## Solution: the biaxial strain in the (10-10) plane needed for a given mean nearest-neighbour distance of SrAlGeH (P3m1)

At which biaxial strain in the (10-10) plane does the mean nearest-neighbour distance of SrAlGeH (P3m1) reach 2.117 Å, within 0.001 Å? Calculations with r2SCAN in VASP 6.6.1 answer this. Calculations can only be carried out at the following settings: -1, 0, +1 and +2 %.

The search begins with a run at +1 %, which gives 2.119 Å.
It is known that stretching a crystal usually moves its atoms apart. Since the value so far is too high, this points the search toward -1 %, and that setting gives 2.108 Å.
The results at -1 % and +1 % enclose the target. A run at 0 %, in between, gives 2.117 Å.
Since this value lies within the tolerance, no further run is needed.